The biaxial strain in the (001) plane at which the density of ScGaIn2N4 (Cm) reaches 5.724 g/cm³ within 0.004 g/cm³ is sought. It is determined by SevenNet-0 calculations with SevenNet. Only -1.5, -1, -0.5 and 0 % are supported as settings for new runs.

Starting at 0 %, the result is 5.697 g/cm³. It is known that stretching a crystal usually lowers its density. With the current value too low, -1 % was therefore chosen next, and 5.754 g/cm³ was obtained.

A linear estimate from the last two runs puts the target near -0.47 %. At -0.5 %, the closest setting available, 5.725 g/cm³ is obtained. This is within the tolerance, and the search ends.